A crystal with a mean nearest-neighbour distance of 2.5613 Å (tolerance 0.0090 Å) is sought among 14 crystals of space group P4mm that contain platinum. Each candidate is calculated in turn, using MACE-MPA-0 in MACE 0.3.16. The mean atomic mass, already known, is listed for each candidate:

| candidate | mean atomic mass (u) |
|---|---|
| FeNi4Cu2Pt | 76.60 |
| Fe3Ni3Pt2 | 91.72 |
| Co2Cu4PdPt | 84.19 |
| Ni2PdPt | 104.72 |
| Ti3Ta2CuPt4 | 134.94 |
| MnFeNi9Pt | 69.51 |
| TiCuPtMo9 | 97.50 |
| Hf2Pt3Rh3B2 | 127.26 |
| CoNi2Pt | 92.85 |
| MnPdPt2 | 137.88 |
| Fe3NiPt | 84.26 |
| Cu2AgPt | 107.51 |
| MnFe7Ni5Pt | 66.74 |
| Fe2CoPt | 91.43 |

Earlier results for crystals of space group P4mm that contain platinum show that those with a higher mean atomic mass mostly have a larger mean nearest-neighbour distance. This trend, which holds for crystals of space group P4mm that contain platinum, was used to guide the choice.

The first candidate is MnPdPt2. Its mean nearest-neighbour distance comes out as 2.7317 Å. Too high. Next is Cu2AgPt, whose mean atomic mass is lower (107.51 u). Result: 2.6094 Å. From a straight line through the latest two points, a mean atomic mass of about 95.57 u is expected. TiCuPtMo9 (97.50 u) is calculated next: 2.7276 Å. Contrary to expectation, TiCuPtMo9 lies further from the target. So the mean atomic mass alone does not decide the outcome, and the search goes on. Since the result is too high, MnFeNi9Pt follows, its mean atomic mass being lower at 69.51 u. It gives 2.5127 Å. By the linear estimate, the mean atomic mass should be about 75.84 u. Nearest among the remaining crystals: FeNi4Cu2Pt, 76.60 u, giving 2.5220 Å. The value falls short of the target. A higher mean atomic mass is chosen, that of Co2Cu4PdPt (84.19 u), giving 2.5635 Å. This crystal is the one sought, and the search ends here.